I am searching for the biaxial strain in its plane that brings the mean nearest-neighbour distance of MoS2 (single layer) to 2.4507 Å, within 0.0010 Å. Each run is a REBO calculation in LAMMPS. For this, I am restricted to runs at -1.6, -0.8, 0, +0.8 and +1.6 %.

I started at -0.8 % and got 2.4376 Å. So far the result is too low. I know that stretching a crystal usually moves its atoms apart, so the next setting to try was +0.8 %. It gave 2.4507 Å. Close enough to 2.4507 Å. Search done.